At which strain along [0001] under uniaxial stress does the Fermi velocity of WMo2 (CdI2 type) come to 7.431 ×10⁵ m/s, within 0.010 ×10⁵ m/s? Calculations with LDA (VWN) in FLEUR answer this. The crystal structures were relaxed beforehand with PBEsol, a different method from the one used for these values. Keep in mind that calculations are possible at -1.5, 0, +1.5 and +3 % only.

The first run, at 0 %, gives 7.613 ×10⁵ m/s. With the result above the target and only one run done, the direction is unclear. A run at +3 % gives 7.429 ×10⁵ m/s. This result lies within the tolerance, and the search ends here. An interpolated setting for exactly 7.431 ×10⁵ m/s would be about +2.97 %.